This section looks at the mean nearest-neighbour distance of Al3CuP2Se2 (P-4m2). We look for the biaxial strain in the (001) plane where it equals 2.3726 Å, within 0.0010 Å. All runs use PET-OMat-S+D3(BJ) in UPET 0.3.1. Only the following settings are possible for the runs: -1, 0, +1 and +2 %.

At 0 %, the first run gives 2.3664 Å. The result was too low, so the setting had to change. From physics, stretching a crystal usually moves its atoms apart. This points to +1 %, which gave 2.3729 Å. This is within the tolerance, and the search is finished.